Finding a crystal with a chosen effective hole mass among crystals of four elements

In this example we had 15 crystals of four elements and wanted to find one with an effective hole mass of 0.233 mₑ, within 0.050 mₑ. We calculated the effective hole mass with PBEsol in Quantum ESPRESSO, one candidate at a time. For each candidate, the band gap was available from earlier calculations, and we gathered these values into the table below.

```
candidate             band gap (eV)
YInSeS (R3m)                   0.54
Sc5GaIn2N8 (Cm)                1.05
Ga2B2PN3 (P3m1)                0.80
ZrHfGe2O6 (R3m)                3.52
MgScGaO4 (R3m)                 3.25
BaZrAl2O6 (P2_1/c)             3.97
ZrSnPb2O6 (Cm)                 2.50
Na4MgCdCl8 (P2/m)              3.97
YScAl2N4 (Fmmm)                0.67
Zr3HfPb4O12 (I4mm)             2.15
Al3Ga2In2Sb7 (I-4m2)           0.38
Al3CuP2Se2 (P-4m2)             0.86
Be3Cd3SeS5 (P3m1)              1.58
Al2In2BAs5 (Cm)                0.34
SrPb3Se2S2 (R-3m)              0.69
```

We used a trend seen in earlier results for crystals of four elements: those with a larger band gap mostly had a larger effective hole mass. This guided which candidate we picked.

The search started with Be3Cd3SeS5. The calculation gave 0.551 mₑ. Since the value was too high, the next candidate needed a smaller band gap. We took Ga2B2PN3 (0.80 eV), which gave 0.400 mₑ. The result was above the target. We therefore picked Al3Ga2In2Sb7, with a smaller band gap of 0.38 eV, and got 0.069 mₑ. From a linear estimate through the last two points, the target lay near a band gap of 0.59 eV. The nearest candidate left was YInSeS, with 0.54 eV. Its result was 0.266 mₑ. This was the crystal we had been looking for, so the search stopped here.